Tuning the volume per atom of In2Ni3Se2 (R-3m) by strain along [1-100] under uniaxial stress

The question is which strain along [1-100] under uniaxial stress brings the volume per atom of In2Ni3Se2 (R-3m) to 16.647 Å³, with a tolerance of 0.006 Å³. It is answered with PBEsol calculations in VASP. Only the following settings can be computed: -1, -0.5, 0, +0.5 and +1 %.

The search begins at -1 %, which gives 16.562 Å³. The value so far is too low. Since stretching a crystal usually gives it more volume, the next setting is -0.5 %, which gives 16.588 Å³.

The last two runs define a straight line that meets the target at about +0.63 %. Running at the nearest available setting, +0.5 %, gives 16.644 Å³. This meets the target within the tolerance. The search ends after three runs.